Finding the number of layers that gives HfSe2 (CdI2 type) a chosen electron affinity

Here the number of layers serves as the setting to be tuned. The goal is an electron affinity of 4.995 eV for HfSe2 (CdI2 type), within 0.006 eV, as calculated with PBE in CP2K. The crystal structures had been relaxed with PBE+D3(BJ) before these calculations. The calculations are available only at the following settings: 1, 2, 3 and 4 layers.

A first calculation is made at 1 layer. It yields 4.928 eV. The first run was made at an extreme setting. Its result was too low. This left only the settings on one side as candidates. The next choice was 3 layers, which gave 5.028 eV. The runs at 1 layer and 3 layers enclose the target. The intermediate setting 2 layers gives 4.993 eV. With this result, the target of 4.995 eV is met within the tolerance. The search is complete.